Search among crystals that contain sulfur for a given effective electron mass

Problem: which of 14 crystals that contain sulfur has an effective electron mass of 0.62 mₑ, within 0.02 mₑ? The effective electron mass is calculated with r2SCAN in VASP 6.6.1, one candidate at a time. Before these calculations, the structures were relaxed with r2SCAN+rVV10. From earlier calculations, the minimum direct gap of every candidate is known. The values are:

```
candidate	structure	minimum direct gap (eV)
GeSnS3	P2_1/c	1.900
W2Te3S	Cm	1.120
Ge2Sn2Se3S	Pm	0.977
Ga3AsSeS2	Cm	0.584
HgPbS2	P3m1	1.154
Pb3SO6	Cmcm	3.135
GeBiSb3S7	P3m1	0.677
MgSnS2	P4/nmm	1.214
PbSnS2	P3m1	1.145
ZnPbS2	P3m1	1.735
In2Ge2S5	P-3m1	0.946
Pb4Sb2Te2S5	R-3m	0.466
CdSn5S6	Pm	0.906
BePbS2	P3m1	1.169
```

For crystals that contain sulfur, earlier results indicate that the effective electron mass is mostly larger where the minimum direct gap is larger. The choice of candidates follows this trend. The search begins with Ga3AsSeS2, which gives 0.37 mₑ. The value is below the target. The next candidate, MgSnS2, has a larger minimum direct gap of 1.214 eV and yields 0.62 mₑ. The result is within the tolerance, so this is the crystal that was looked for.